# GaB2PN2 (P3m1): pressure required for a target minimum direct gap

Calculations with LDA in VASP 6.6.1 serve to find the pressure at which the minimum direct gap of GaB2PN2 (P3m1) equals 1.43 eV within 0.01 eV. Runs could be performed at 0, 5, 10 and 15 GPa and at no other settings.

The first run, at 15 GPa, gives 1.59 eV. The value from the first run, made at an extreme setting, exceeds the target. With the search thus confined to one side, 10 GPa follows and gives 1.52 eV. Drawn through the last two runs, a straight line meets the target at about 3.6 GPa. The next run is at 5 GPa, the nearest setting, and gives 1.43 eV. The result meets the target of 1.43 eV within the tolerance, so the search stops here.

In order of execution, the runs are as follows.

\begin{tabular}{lr}
\hline
pressure (GPa) & minimum direct gap (eV) \\
\hline
15 & 1.59 \\
10 & 1.52 \\
5 & 1.43 \\
\hline
\end{tabular}